Searching among sheets that contain selenium for a wanted ionisation energy

In this part I wanted to find out which of 10 sheets that contain selenium has an ionisation energy of 5.5 eV, within 0.1 eV. I calculated the ionisation energy for one candidate at a time with HSE06 in VASP 6.6.1. The atomic positions and cell shapes come from a relaxation that I had done before with PBE+D3(BJ). I started from earlier calculations of the band gap, which I collected for all candidates in this table:

| candidate | form | band gap (eV) |
|---|---|---|
| Bi2Se2S | 2 layers | 0.953 |
| Hf2SeS3 | single layer | 1.593 |
| Bi2Se3 | turned 180°, Se over Se | 1.186 |
| GaInSeS | single layer | 2.278 |
| PtSe2 | single layer | 1.913 |
| ZrHfSe4 | 4 layers | 0.888 |
| MoSe2 | turned 180°, Se over a hollow | 1.735 |
| Bi4Te5Se | single layer | 1.389 |
| Bi2TeSe2 | 2 layers | 0.861 |
| GeAsSe | single layer | 2.777 |

Earlier results for sheets that contain selenium show that those with a larger band gap mostly have a higher ionisation energy. I used this to guide my choice.

1. For ZrHfSe4, the first candidate, I got an ionisation energy of 5.9 eV.
2. To bring the result down, I went to Bi2TeSe2, which has a smaller band gap (0.861 eV). Its result was 5.5 eV.

This crystal is the one I was looking for, so the search ended there.